**Volume per atom among crystals that contain lutetium**

This search looks for a crystal among 8 crystals that contain lutetium whose volume per atom comes to 23.7 Å³, to within 0.6 Å³. Each is calculated in turn with PBE in the unnamed plane-wave code. Mean atomic mass is already known for all candidates:

```
candidate   structure  mean atomic mass (u)
Lu5Sc3Te        P-62m                126.37
LuAl3O6            R3                 35.19
Ba2LuSbO6       Fm-3m                 66.74
LuSc7Te           P-6                 68.58
NaLuAg8Sb4       C2/m                110.57
LuTaO4             C2                 69.99
LuGa3O6            R3                 48.01
LaLuO3         I4/mcm                 72.38
```

The choice follows a trend seen before in crystals that contain lutetium. A higher mean atomic mass there mostly means a larger volume per atom.

LaLuO3 is run first and gives 14.9 Å³. Result too low. Next candidate Lu5Sc3Te, mean atomic mass 126.37 u, higher than before. Result 27.2 Å³. Linear estimate: mean atomic mass near 111.01 u. NaLuAg8Sb4, at 110.57 u, is nearest among those left and gives 21.9 Å³. Search closed without a match. From the results so far and the selection rule, the wanted crystal should have a mean atomic mass between 110.57 u and 126.37 u, but none of the untried candidates falls in that range. Closest result: 21.9 Å³ for NaLuAg8Sb4.